## Searching over strain along [11-20] under uniaxial stress for a target transverse strain in SiTe2 (CdI2 type)

For SiTe2 (CdI2 type) I wanted the strain along [11-20] under uniaxial stress at which the transverse strain reaches -0.4 %, within 0.1 %. I searched for it with optB88-vdW calculations in SIESTA. Runs can be done at -2, -1, +1 and +2 % and at no other setting.

The search began at -1 %, with a result of 0.3 %. At this point the result was too high. It is known that a crystal that is stretched in one direction usually shrinks across it, and that told me which side to search on. The next setting was +2 %, with a result of -0.9 %. Following a straight line through the last two runs leads to about +0.8 %. The nearest available setting, +1 %, gave -0.4 %. Since this lies within the tolerance, no further runs were needed. The search took three runs in total.